This section shows how the share of Ga replaced by Al needed for a lattice parameter b of 2.9457 Å in Ga2O3 (C2/m) can be found by calculation. We accept a deviation of 0.0070 Å and use LDA in GPAW. It should be kept in mind that runs are possible at 0, 25, 50, 75 and 100 % and at no other settings.

At 50 %, the calculated value is 2.9899 Å. The value is above the target, but one run alone does not show which way to move. A second run at 100 % yields 2.9034 Å. The last two runs define a straight line, which crosses the target at approximately 76 %. At the nearest available setting, 75 %, we obtain 2.9471 Å. With this result the target is met within the tolerance. In total the search required three runs.

The table below lists all the runs described above, in the order in which they were carried out.

<table>
<tr><th>share replaced (%)</th><th>b (Å)</th></tr>
<tr><td>50</td><td>2.9899</td></tr>
<tr><td>100</td><td>2.9034</td></tr>
<tr><td>75</td><td>2.9471</td></tr>
</table>